For ZrRu (CsCl type) we seek the biaxial strain in the (001) plane that brings its basal-plane Drude plasma energy to 4.93 eV, allowing a tolerance of 0.04 eV. The calculations are run with PBE in VASP. The settings at which a run can be made are -3, -1.5, +1.5 and +3 %, and none besides.

Starting at +3 %, the result is 4.38 eV. With the first run made at a limit of the range and its value too low, settings on only one side are left for consideration. -1.5 % is selected next. The result is 4.92 eV. This meets the target of 4.93 eV within the tolerance, and the search ends after two runs.